## Screening crystals that contain fluorine by band gap

We look for a crystal with a band gap of 3.68 eV, give or take 0.10 eV, among 14 crystals that contain fluorine. Each candidate is calculated in turn with LDA in VASP 6.6.1. All structures used here were first relaxed with PBE+D3(BJ). The table below lists the mean atomic mass of each candidate, which is already known.

| candidate | structure | mean atomic mass (u) |
|---|---|---|
| SbI3F8 | P-1 | 54.54 |
| CdHgH3F | Amm2 | 55.84 |
| BiSbN2F2 | C2/c | 66.12 |
| TiBr2F2 | Cmmm | 49.13 |
| SbI3Cl2F6 | P-1 | 57.28 |
| CaGeF4 | P4/nmm | 31.45 |
| CaBiS2F | P4/nmm | 66.44 |
| Ta2CuP3F3 | Cm | 63.93 |
| Ca2SnPbF8 | P4mm | 46.50 |
| CuHClF | R3m | 29.75 |
| SbI3Cl7F | P1 | 64.13 |
| TaSbF8 | P2/m | 45.47 |
| Ca2CdSnF8 | P4mm | 38.60 |
| Ag5I2F3 | Immm | 85.01 |

In crystals that contain fluorine, as earlier results show, the band gap mostly decreases as the mean atomic mass becomes higher. This served as our guide in the search.

The search begins with SbI3Cl7F. Its band gap is 1.06 eV. Since the value is too low, the next choice is CaGeF4, with a lower mean atomic mass of 31.45 u. Its result is 4.08 eV. A linear estimate from the last two results gives a mean atomic mass of about 35.78 u. The closest remaining candidate is Ca2CdSnF8, at 38.60 u. It gives 2.08 eV. It is worth recording how this search ended. The runs completed so far, read alongside the search rule, indicate that the crystal we are looking for should have a mean atomic mass between 31.45 u and 38.60 u. None of the remaining candidates lies in that window, so the search closes without a result. Of the crystals computed, CaGeF4 came closest, with 4.08 eV.